This entry searches 9 crystals that contain arsenic for one with a band gap of 1.5 eV, within 0.1 eV. Candidates are calculated one by one with HSE06 in VASP 6.6.1. Structures were relaxed with PBEsol before these calculations.

The mean atomic mass of each candidate is already known:

| candidate | mean atomic mass (u) |
|---|---|
| GaIn2SbAs2 (P3m1) | 95 |
| In6SbAs2P3 (P-4m2) | 88 |
| LiCdAs (half-Heusler) | 65 |
| In4SbAs3 (I-42m) | 101 |
| In4AsP3 (R3m) | 78 |
| Mg3As2 (Pn-3m) | 45 |
| Ca6As2Br3Cl3 (Pmmm) | 53 |
| AlTlAsP (P3m1) | 84 |
| Al2InSbAs2 (I-4m2) | 73 |

For crystals that contain arsenic, earlier results indicate that the band gap is mostly smaller where the mean atomic mass is higher. The search uses this to decide which candidate to try. Run 1 is In4AsP3. Its band gap comes out as 1.1 eV. That is too low. So the next candidate has a lower mean atomic mass: LiCdAs, with 65 u. It gives 0.8 eV. LiCdAs goes against the rule of thumb. Its result is further from the target. The mean atomic mass alone does not decide. The search continues. Since the value is too low, we try Mg3As2, which has a lower mean atomic mass (45 u). It gives 1.4 eV. This is the one that was looked for, with the target of 1.5 eV met.